We determine the strain along [001] under uniaxial stress at which the transverse strain of Cs2LiGaH4F2 (C2/m) reaches -0.09 % to within 0.02 %, using PET-MAD-S 1.6 calculations in UPET. The search is restricted to the discrete settings -2, -1, +1 and +2 %.

At -1 %, the first run returns 0.11 %.
The result to date is too high. It is established that a crystal that is stretched in one direction usually shrinks across it, so the search continues with +2 %, for which a value of -0.18 % is obtained.
A linear estimate from the two latest runs gives approximately +1.1 %. Running at the nearest available setting, +1 %, yields -0.09 %.
Agreement with -0.09 % is thus achieved within the tolerance, concluding the search after three runs.